### Matching a target band gap within crystals of three elements

We search 15 crystals of three elements for a band gap of 2.2 eV within 0.1 eV, computing one candidate at a time with HSE06@PBE in GPAW. The crystal structures were relaxed with r2SCAN before these calculations. The table below lists the mean atomic mass of every candidate, which is already known.

| candidate | mean atomic mass (u) |
|---|---|
| SrBi2O6 (P-31m) | 66.8 |
| Pb3SeS2 (I4/mmm) | 127.4 |
| KClF4 (I4/mcm) | 25.1 |
| CaSnO3 (R-3) | 41.4 |
| WGeO4 (P2/c) | 53.4 |
| LiZnSb (P6_3mc) | 64.7 |
| AgReO4 (I4_1/a) | 59.7 |
| SnClF (P4/nmm) | 57.7 |
| Cd5Te4Se (Imm2) | 115.1 |
| KYS2 (R-3m) | 48.0 |
| MgCdS2 (P3m1) | 50.2 |
| Si2PbN4 (P2_1/m) | 45.6 |
| Ge3SnO7 (C2) | 40.8 |
| YAl5N6 (P4/mmm) | 25.7 |
| In4BrCl3 (Cm) | 80.7 |

Among crystals of three elements, those with a higher mean atomic mass mostly have a smaller band gap in earlier results, and this guides our choice.

1. For Ge3SnO7, the first candidate, you obtain 2.4 eV.
2. To bring the value down, you take Si2PbN4, with a higher mean atomic mass (45.6 u), and obtain 2.2 eV.

That matches the target of 2.2 eV, and the search ends after two runs.